# Search over the biaxial strain in its plane for a target band gap of SnSeS (single layer)

The aim of this part was to find the biaxial strain in its plane at which the band gap of SnSeS (single layer) reached 1.065 eV, within 0.010 eV. To answer this, calculations were run with PBEsol in GPAW. The only settings at which runs could be carried out were 0, +1.2, +2.4 and +4.8 %.

I started at 0 %, which gave 0.915 eV.

With the first result too low at the outermost setting, only one direction was left to search. I then ran +1.2 %, and it gave 0.995 eV.

A linear estimate from the last two runs put the target at about +2.2 %. The closest setting available was +2.4 %, and the run there gave 1.060 eV.

This met the target of 1.065 eV within the tolerance, so the search was complete.